To find where the volume per atom of Mg4CdO5 (I-4m2) comes to 12.45 Å³, within 0.01 Å³, we vary the biaxial strain in the (001) plane and calculate each setting with SCAN in VASP. Only the settings -2.4, -1.6, -0.8 and 0 % are available for calculation.

The search opens at 0 % with a result of 12.56 Å³. The value so far is too high. Since stretching a crystal usually gives it more volume, the next run moves to −0.8 %, which gives 12.51 Å³.

A straight line through the last two runs reaches the target at about −1.76 %. The nearest available setting is −1.6 %, and it gives 12.45 Å³. This result lies close enough to the target of 12.45 Å³, and the search ends after three runs.